The task is to find out at which share of Zn replaced by Cu the lattice parameter a of ZnS (zinc blende) equals 5.42 Å, within 0.01 Å, using calculations with HSE06 in VASP. One practical point before we go on: calculations can be done only at 0, 25, 75 and 100 %.

Our first run is at 25 %. It gives 5.37 Å. Too low. To see which way the value moves, we need a second run, this time at 0 %. It gives 5.42 Å. This falls within the tolerance, so the search is finished.